Using MACE 0.3.16 with MACE-MPA-0, we screen 17 crystals of space group R3m one by one for a density of 7.81 g/cm³ within 0.20 g/cm³.

For guidance, the mean atomic mass of each candidate is listed:

```
candidate	mean atomic mass (u)
Si8GeSn	41.6
CoNiSi2Bi2	98.6
ZnSnN2	53.0
Mg4Se3O	43.8
TiTaAlC	67.0
ZnCuTeS	72.1
Al2Ga2Sb3As	79.2
CoAuSe2	103.5
LaLuBiP	138.5
RbSe3Br	80.5
Co2PtRu2Si10	53.1
TiMoC	51.9
GeTe	100.1
Zn4Cd3HgSe8	89.4
MoSi7C8	24.3
ZrHfSn2O6	60.3
B4As3N	35.3
```

The choice is guided by earlier results for crystals of space group R3m: those with a higher mean atomic mass mostly have a higher density.

The first candidate, Si8GeSn, gives 3.12 g/cm³. Since the value lies below the target, we turn to CoAuSe2, whose mean atomic mass is higher at 103.5 u. It gives 7.86 g/cm³. This crystal meets the target of 7.81 g/cm³, ending the search after two runs.